Adjusting share of Se replaced by Te to reach a target lattice parameter c for Zr2SeN2 (P6_3/mmc)

This section describes a search for the share of Se replaced by Te at which the calculated lattice parameter c of Zr2SeN2 (P6_3/mmc) equals 13.8642 Å within 0.0400 Å. All runs used r2SCAN as implemented in VASP. Runs are available at 0, 25, 50, 75 and 100 % and at no other settings.

We began at 0 %, which yields 13.2548 Å. An undershoot at the very first run, which used the outermost setting, leaves a single direction open. Moving one step in that direction, to 25 %, gives 13.4593 Å. The last two values, joined by a straight line, point to about 74 %. Since 75 % is the closest available setting, it was used next and gives 13.8842 Å. This meets the target within the tolerance, and the search is therefore complete.

All runs described above are summarised below, in the order in which they were performed.

```
share replaced (%)    c (Å)
0                   13.2548
25                  13.4593
75                  13.8842
```